It is asked which of 10 crystals of space group P3m1 that contain tellurium has a formation energy of -0.43 eV/atom, within 0.04 eV/atom. The formation energy is calculated with r2SCAN+rVV10 in the unnamed code for one candidate at a time.

The mean atomic mass of each candidate is already known and is listed in the table below.

```
candidate,mean atomic mass (u)
GeBi3SbTe7,142.88
In8TeSe6S,97.00
ScGe2SbTe5,105.55
Sc5SbTe7Se2,93.18
K3NaTeSeO8,33.92
Al4TeSe2S,53.19
YGa3GeTe7,105.33
Ga3InGeTe7,107.48
Ga3InTeSe3,86.06
MoSnTe4,120.84
```

Earlier results for crystals of space group P3m1 that contain tellurium show that those with a higher mean atomic mass mostly have a higher formation energy. This is used to guide the choice of candidates. For the first candidate, GeBi3SbTe7, the calculation gives -0.20 eV/atom. A crystal with a lower mean atomic mass is needed because the last value is too high. The choice falls on MoSnTe4 (mean atomic mass 120.84 u), which gives -0.02 eV/atom. The result for MoSnTe4 moved away from the target, contrary to the rule of thumb, so the mean atomic mass evidently does not account for everything. The search is continued. Since the value exceeds the target, a candidate with a lower mean atomic mass is chosen, namely Sc5SbTe7Se2 (93.18 u). The calculation yields -1.28 eV/atom. From a straight line through the two most recent results, a mean atomic mass of about 111.84 u is expected to meet the target. The next candidate is Ga3InGeTe7, whose mean atomic mass of 107.48 u comes closest, and the result is -0.22 eV/atom. A straight line through the last two results places the target at a mean atomic mass of about 104.65 u. Of the candidates left, YGa3GeTe7 comes nearest, with 105.33 u, and it gives -0.45 eV/atom. With this, the crystal that was sought has been found.